We want to find, among 15 crystals that contain barium, a crystal with a formation energy of -0.62 eV/atom, allowing 0.10 eV/atom either way. The formation energy is calculated one candidate after another with SevenNet-l3i5 in SevenNet 0.13.0. For each candidate, the volume per atom has been calculated before, and we gather these values in the table below.

```
candidate             volume per atom (Å³)
Ba3HfPb2O9 (Amm2)                   15.945
BaNa2CdSb2 (Pmc2_1)                 32.002
Ba2SrZr3O9 (Cmm2)                   15.220
BaCaH4 (Pmn2_1)                     15.115
BaSr3Zr4O12 (Pm)                    14.613
Ba2RuSnO6 (P4/mmm)                  14.143
Ba2ZrPbO6 (P4/mmm)                  15.913
Ba2SiO4 (I4/mmm)                    14.525
BaCaW2S6 (P4/mmm)                   22.150
BaSr2HfTi2O9 (P-3m1)                13.158
Ba2VPN4 (P4mm)                      15.514
BaZn2Ga2 (P4/nmm)                   22.672
BaSrIN (R3m)                        30.291
Ba3MgZn2B3O9F3 (R3)                 14.168
Ba2Tl2CuO6 (I4/mmm)                 16.609
```

To guide the choice, we use what earlier results for crystals that contain barium show, namely that a larger volume per atom usually comes with a higher formation energy.

1. We start with BaSrIN, for which the calculation gives -1.12 eV/atom.
2. This is too low, so we turn to a crystal with a larger volume per atom: BaNa2CdSb2, whose volume per atom is 32.002 Å³. It gives -0.64 eV/atom.

We have therefore found the crystal we were looking for, after two runs in total.